At which biaxial strain in the (001) plane does the minimum direct gap of Nb2Pb2O7 (Fd-3m) come to 1.08 eV, within 0.01 eV? The following runs with PBE in GPAW settle this. Runs are limited to -2.4, -1.6, -0.8 and 0 %, and no other setting can be chosen.

A first run at -2.4 % yields 1.00 eV. Since the first run already sat at one end of the range and fell short, the search can only continue in one direction. The next run uses -0.8 % and returns 1.08 eV. The result is within the tolerance, which ends the search.